## Tuning the volume per atom of AlInAs2 (R3m) by varying the biaxial strain in the (0001) plane

The question was at which biaxial strain in the (0001) plane AlInAs2 (R3m) would have a volume per atom of 25.3 Å³, to within 0.1 Å³. Calculations with PBEsol in VASP were used to answer it. The only settings at which runs could be carried out were -2.4, -1.2, 0, +1.2 and +2.4 %.

A first run was made at −2.4 %. It gave 24.6 Å³. At this point the value was too low. From physics, stretching a crystal usually gives it more volume. Following this, −1.2 % was run next and gave 25.0 Å³. A straight line through the last two runs reached the target at about −0.3 %. The nearest available setting was 0 %, which gave 25.5 Å³. No setting met the tolerance. Neighbouring settings −1.2 % and 0 % gave results on either side of 25.3 Å³, yet both were too far from it. Of the two, 0 % came closest with 25.5 Å³. Interpolating linearly between them gave an estimate of about −0.5 %.